## Crystals of two elements: search by transverse speed of sound

Among 13 crystals of two elements, a crystal is sought whose transverse speed of sound is 3.37 km/s ± 0.10 km/s. Candidates are calculated one by one with PBEsol in the unnamed code. The table lists the volume per atom of each candidate as obtained in earlier calculations.

```
candidate    structure  volume per atom (Å³)
Al5Fe3          P4/mmm                 12.23
LaSb         rock salt                 33.58
TiOs         CsCl type                 14.35
ScFe2      cubic Laves                 13.34
CdSe          wurtzite                 28.13
SiC               C2/m                 10.74
W3Ge4           I4/mmm                 14.96
LiGd         CsCl type                 25.15
TaPd8           I4/mmm                 14.71
Cr2Al           I4/mmm                 12.21
InAu2           I4/mcm                 20.37
TiO2              C2/m                 11.81
ZrW               Cmmm                 17.95
```

The choice is guided by earlier results for crystals of two elements, in which a larger volume per atom was mostly accompanied by a lower transverse speed of sound. SiC is calculated first. Its transverse speed of sound is 7.03 km/s. Too high. Next: CdSe, with a larger volume per atom (28.13 Å³). Result: 1.63 km/s. A straight line through the last two results puts the target at a volume per atom of about 22.53 Å³. Of the crystals left, InAu2 comes nearest, with 20.37 Å³, and gives 1.52 km/s. The result for InAu2 does not follow the rule of thumb and moves away from the target. The volume per atom alone does not govern the outcome. The search continues. Since the value lies below the target, TiO2 is chosen for its smaller volume per atom of 11.81 Å³. It yields 4.14 km/s. A linear estimate gives about 14.33 Å³ for the volume per atom required. Among the candidates not yet calculated, TiOs is closest at 14.35 Å³. Its result is 3.21 km/s. From a straight line through the two latest results, the volume per atom sought is about 13.91 Å³, so ScFe2, whose volume per atom of 13.34 Å³ is nearest among those remaining, is calculated next. It gives 3.34 km/s. With this result the crystal matches the target of 3.37 km/s within the tolerance, and the search stops.